We're looking among 10 crystals that contain silicon for one with a minimum direct gap of 6.0 eV, to within 0.3 eV. We work through them one by one, using HSE06 in VASP. Before any of this, the crystal structures were relaxed using LDA.

The table below gives the mean atomic mass for all candidates, known in advance.

```
candidate   structure  mean atomic mass (u)
Si2Ge2SnC        P3m1                  55.4
Si2CO6           C222                  18.2
Si5GeN8           I-4                  23.2
Si2GeO6          C222                  25.0
Si3GeO8            C2                  23.7
SiSn             Imm2                  73.4
MgZnSi2O6          R3                  24.2
Ba2Si2SnO8       P4bm                  44.4
MoSi2          P6_222                  50.7
SiGe9           I-4m2                  68.2
```

In crystals that contain silicon, the trend from earlier results is that the minimum direct gap is mostly smaller where the mean atomic mass is higher. We'll let that guide the choice.

We begin with MgZnSi2O6 and get a minimum direct gap of 7.1 eV.

Since the result is above the target, we pick Si2GeO6 with its higher mean atomic mass of 25.0 u. That gives 6.6 eV.

Too high. Next is Ba2Si2SnO8, whose mean atomic mass is higher at 44.4 u, and it gives 4.8 eV.

Think of it as a window on mean atomic mass, from 25.0 u up to 44.4 u. The results so far, together with the rule behind the search, say the crystal for 6.0 eV belongs in there. No candidate we still have untried is inside the window. Si2GeO6 is the closest, with 6.6 eV.